### Locating a prescribed maximum zone-centre phonon frequency without LO shift within a set of elemental crystals

Among 8 elemental crystals, the aim is to find one with a maximum zone-centre phonon frequency without LO shift of 276.2 cm⁻¹, within 40.0 cm⁻¹. The maximum zone-centre phonon frequency without LO shift is calculated with rev-vdW-DF2 in VASP 6.6.1, one candidate at a time.

Previous calculations have determined the volume per atom of all candidates. The table gives these results.

| candidate | volume per atom (Å³) |
|---|---|
| Si (diamond) | 20.29 |
| C (diamond) | 5.68 |
| Si (P6_3/mmc) | 20.28 |
| As (R-3m) | 21.94 |
| Ge (P6_3/mmc) | 23.91 |
| Sn (P6_3/mmc) | 36.00 |
| S (P3_221) | 23.40 |
| C (Fmmm) | 8.79 |

In elemental crystals, the maximum zone-centre phonon frequency without LO shift and the volume per atom have mostly varied in opposite directions in earlier results. The search relies on this tendency when choosing candidates.

First, C (diamond) is examined. Its maximum zone-centre phonon frequency without LO shift is 1292.7 cm⁻¹. Too high a value calls for a larger volume per atom. The candidate Ge, with 23.91 Å³, is calculated next and gives 277.3 cm⁻¹. It meets the target of 276.2 cm⁻¹ within the tolerance. The search ends after two runs.